The task is to find, among 13 crystals of space group R3m, a crystal with an elastic constant C44 of 147 GPa, within 2 GPa. We calculate the elastic constant C44 for one candidate after another, with PET-OMAD-S in UPET. Earlier calculations provide the volume per atom of every candidate, which we collect here.

\begin{tabular}{lr}
\hline
candidate & volume per atom (Å³) \\
\hline
BeCdSeS & 20.63 \\
InCdSbS & 29.72 \\
GaBP2 & 15.55 \\
ScVNO & 9.68 \\
Zn3Cd2Te3Se2 & 28.10 \\
Si3Ge2Sn3 & 25.85 \\
Rb2IBrO6 & 18.12 \\
Al4InSb5 & 30.15 \\
Al3InAs4 & 24.16 \\
MgZnTe2 & 30.60 \\
HgSiSb2 & 30.41 \\
MgGeAsP & 23.57 \\
MgZn4Hg3S8 & 21.75 \\
\hline
\end{tabular}

Among crystals of space group R3m, a larger volume per atom has mostly gone together with a lower elastic constant C44 in earlier results. This helps us decide which candidate to try next. The first candidate is Si3Ge2Sn3, and its elastic constant C44 comes out as 26 GPa. The result is below the target. We therefore choose a candidate with a smaller volume per atom, namely ScVNO at 9.68 Å³, and obtain 147 GPa. With this, the target of 147 GPa is met, and the search among the crystals ends.